# A target volume per atom among crystals of three elements

A volume per atom of 13.7 Å³, within 0.7 Å³, is sought among 11 crystals of three elements. Candidates are calculated one after another with PBE in VASP. The mean atomic mass of each candidate is already known. It is listed below.

```
candidate,mean atomic mass (u)
ZrIn2Te2 (P-3m1),115.2
Zn2GeN3 (P6/mmm),40.9
HfTi2Ge3 (Immm),82.0
BeCd3O4 (P-43m),51.3
SbTe2O (P-6m2),98.2
CrSbC3 (P4mm),42.0
LuY3Cl2 (P6/mmm),85.4
Zr2HfSe4 (P-42m),96.7
Ga3IrRu (Pm-3m),100.5
Ge3Te2S (Cmmm),84.2
FePb2O4 (spinel),76.3
```

In crystals of three elements, the mean atomic mass and the volume per atom mostly rise together, as earlier results show. Those with a higher mean atomic mass thus tend to have a larger volume per atom. This guided the search. The search begins with SbTe2O, which gives 24.1 Å³. The result is above the target. So the next candidate has a lower mean atomic mass: BeCd3O4, at 51.3 u. It gives 13.7 Å³. This crystal is the one sought. The search needed two runs in total.